Biaxial strain in the (001) plane as a control on the density of CsBrF (I4/mmm)

Calculations with PBEsol in VASP are used to determine the biaxial strain in the (001) plane at which CsBrF (I4/mmm) has a density of 4.194 g/cm³, to within 0.010 g/cm³. Calculations are available only at the following settings: -1.5, -0.75, 0, +0.75 and +1.5 %.

The search opens with a run at 0 %, which gives 4.291 g/cm³. The current value is too high, and the physics offers a clear guide here: stretching a crystal usually lowers its density. Following this, the search turns to +0.75 %, where the value is 4.241 g/cm³. A straight line through the last two runs reaches the target at about +1.45 %. The nearest available setting is +1.5 %, which gives 4.193 g/cm³. That result is close enough to the target, so no further runs are needed. In total the search took three runs.